# Selecting from sheets that contain fluorine by band gap

Which of 16 sheets that contain fluorine has a band gap of 1.300 eV, within 0.200 eV? The band gap is calculated for one candidate at a time with PBEsol in VASP 6.6.1. For each candidate, earlier calculations provide the mean nearest-neighbour distance:

| candidate | mean nearest-neighbour distance (Å) |
|---|---|
| VCrF6 | 1.9235 |
| AgF2 | 2.0729 |
| Zr3ClF5 | 2.2722 |
| BaSr3I4F4 | 2.8044 |
| CsF | 2.8645 |
| ZnCdF4 | 2.0842 |
| Ba3SrI4F4 | 2.8662 |
| TiF3 | 1.9759 |
| NiO8F2 | 1.5798 |
| CaSnI2F2 | 2.6783 |
| AgF | 2.3568 |
| InBiPF | 2.5273 |
| SrSnI2F2 | 2.7626 |
| Ge4NClF4 | 1.9696 |
| KF | 2.5993 |
| SrBiO2F | 2.2565 |

For sheets that contain fluorine, earlier results point to a trend: a larger mean nearest-neighbour distance mostly comes with a larger band gap. The choice of candidates follows it.

Starting with CsF, the calculation gives 4.456 eV.

This is too high, so a crystal with a smaller mean nearest-neighbour distance comes next: Zr3ClF5, whose mean nearest-neighbour distance is 2.2722 Å. It gives 1.406 eV.

This is the crystal that was looked for, and the search ends here.